### Identification of a crystal with a given minimum direct gap from among crystals that contain carbon

Among 12 crystals that contain carbon, one is sought whose minimum direct gap equals 3.56 eV within 0.20 eV. The candidates are calculated one after the other with PBEsol in GPAW. Before these calculations, the structures were relaxed with PBE.

The mean atomic mass is known for every candidate and is given in the following table.

```
candidate   structure  mean atomic mass (u)
Li2CO3         P6_3/m                 12.31
NaC          I4_1/acd                 17.50
Sc2CS            P3m1                 33.50
ScZnInC2        P-4m2                 49.84
Rb4AuRhC4       P-3m1                 68.98
CaCO3            Ama2                 20.02
GeCO4           F-43m                 24.77
HfTiSi8C10         Cm                 28.56
Sc2SeC            R3m                 45.22
SiGeCO6            P2                 23.19
Si7SnC8            Pm                 25.71
TiSiCO6            P2                 20.44
```

Among crystals that contain carbon, the minimum direct gap has in earlier results mostly fallen as the mean atomic mass rises, and the search is guided accordingly. The first crystal calculated is Si7SnC8, with a result of 1.52 eV. The result lies below the target. The next choice is therefore Li2CO3, whose mean atomic mass of 12.31 u is lower. Its result is 5.30 eV. The last two results, joined by a straight line, point to a mean atomic mass of about 18.48 u. The nearest candidate left is NaC (17.50 u), which gives 3.49 eV. This crystal is therefore the one sought, and the search ends.